Finding the pressure for a target mean nearest-neighbour distance in NaMgHBr2 (Pmmm)

At which pressure does the mean nearest-neighbour distance of NaMgHBr2 (Pmmm) reach 2.4566 Å, within 0.0020 Å? We answer this with PBEsol calculations in VASP 6.6.1. Only the settings 0, 0.5, 1, 1.5 and 2 GPa are available for runs.

A first run at 2 GPa yields 2.4256 Å. Pressure usually brings the atoms closer together. With the value so far too low, the search continues at 1.5 GPa, which yields 2.4354 Å. A straight line through the last two runs reaches the target at about 0.42 GPa. The nearest available setting is 0.5 GPa, which gives 2.4566 Å. The result lies within the tolerance, and the search ends after three runs.